### The minimum direct gap of crystals that contain selenium and the search for a target value

The aim is to find which of 11 crystals that contain selenium has a minimum direct gap of 2.06 eV, within 0.10 eV. The minimum direct gap is calculated for one candidate at a time with G0W0@HSE06 in VASP 6.6.1. The crystal structures had been relaxed with r2SCAN+rVV10 before these calculations.

For every candidate, the mean atomic mass is known beforehand, as shown below.

| candidate | structure | mean atomic mass (u) |
|---|---|---|
| Pb2TeSe | Pmn2_1 | 155.24 |
| Mo2TeSe2S | P3m1 | 84.92 |
| Ge3Te2Se | P3m1 | 92.01 |
| Se2C | Pnma | 56.65 |
| Se2C | Pa-3 | 56.65 |
| Ge4Te3Se | Pm | 94.04 |
| Se2C | rutile | 56.65 |
| Se2C | Pna2_1 | 56.65 |
| Pb3Te2Se | P-3m1 | 159.30 |
| MoSe2 | P6_3/mmc | 84.63 |
| Sn2TeSe | Pmn2_1 | 111.00 |

Among crystals that contain selenium, a higher mean atomic mass has mostly come with a smaller minimum direct gap in earlier results. The search used this to decide which candidate to try.

The first candidate is Sn2TeSe, and its minimum direct gap comes out as 1.18 eV. This is too low, so a crystal with a lower mean atomic mass is next: Ge3Te2Se, whose mean atomic mass is 92.01 u. It gives 0.84 eV. Contrary to the rule of thumb, the result for Ge3Te2Se is further from the target. This means the mean atomic mass is not all that counts, and another candidate is needed. Since the value is too low, the next candidate is Se2C (Pa-3), with a lower mean atomic mass of 56.65 u. Its result is 4.71 eV. From a straight line through the last two results, the target should lie at a mean atomic mass of about 80.86 u. MoSe2, at 84.63 u, is the nearest of those left and gives 1.99 eV. This crystal meets the target within the tolerance, which ended the search after four runs.